### Selecting from crystals of two elements for a required volume per atom

The question here is which of 13 crystals of two elements has a volume per atom of 10.2 Å³, within 0.9 Å³. We calculate the volume per atom for one candidate at a time, using PBE+D3(BJ) in VASP 6.6.1.

Each candidate's mean atomic mass is already available and is shown in the table.

```
candidate           mean atomic mass (u)
CaI (WC type)                         83
TiAl2 (Cmmm)                          34
GaSb (zinc blende)                    96
ZrB (P4/mmm)                          51
WS2 (R-3m)                            83
MgC2 (P4_2/mnm)                       16
HfPt (CsCl type)                     187
TiAl (WC type)                        37
LiB8 (P6/mmm)                         10
HfO2 (CdI2 type)                      70
MgH2 (P4_2/mnm)                        9
InSb (I-4m2)                         118
C4N (Im-3m)                           12
```

To choose among the candidates, we relied on a trend seen in earlier results for crystals of two elements: a higher mean atomic mass mostly comes with a larger volume per atom.

We start with WS2, which gives 17.3 Å³. The result is above the target. We therefore pick TiAl, whose mean atomic mass is lower at 37 u, and obtain 16.0 Å³. Too high, so we move to a lower mean atomic mass. The candidate MgH2 has 9 u and gives 9.8 Å³. Since this crystal meets the target, we stop here.